# Adjusting the pressure to bring ZnS (wurtzite) to a target elastic constant C11

Aim: find the pressure at which ZnS (wurtzite) has an elastic constant C11 of 146.68 GPa (tolerance 2.00 GPa). Method: PBEsol, run in VASP. Only 0, 2.5, 5 and 10 GPa can be run, and nothing else is available.

At 0 GPa the result is 126.37 GPa. A value below the target at the end of the range leaves only one direction open. The run with 5 GPa comes next and gives 145.32 GPa. Inside the tolerance, so search finished. Total: two runs.